# Selecting a crystal by band gap among crystals that contain bromine

Question: which of the 9 crystals that contain bromine has a band gap of 2.19 eV, within 0.20 eV? The band gap is calculated with PBE+D3(BJ) in VASP 6.6.1, one candidate at a time. Volume per atom of the candidates, from earlier calculations:

```
candidate,volume per atom (Å³)
NbSbBr (P3m1),23.046
Sc2Br3F3 (R3),23.048
BeBrCl (Pccm),24.280
MoPBr (P-6m2),17.805
AlCuAsBr (R3m),20.821
VBrN (P-3m1),15.436
ZrHfBr3Cl5 (P1),29.461
GaCuI3Br (Cm),29.444
CsCaBr3 (P6_3/mmc),37.010
```

The choice is guided by earlier results for crystals that contain bromine, in which those with a larger volume per atom mostly also have a larger band gap.

For Sc2Br3F3, the first candidate, the band gap is 3.02 eV. The result exceeds the target. Next: MoPBr, whose volume per atom is smaller (17.805 Å³). Result: 0.00 eV. The last two results, joined by a straight line, place the target near a volume per atom of 21.607 Å³. AlCuAsBr, with 20.821 Å³, comes nearest and gives 0.00 eV. Too low, so a crystal with a larger volume per atom is next: NbSbBr, with volume per atom 23.046 Å³. It gives 0.00 eV. Result: no crystal found. From the results so far and the rule that guided the search, the wanted crystal should have a volume per atom between 23.046 Å³ and 23.048 Å³. No untried candidate lies in this interval. Closest result: Sc2Br3F3, with 3.02 eV.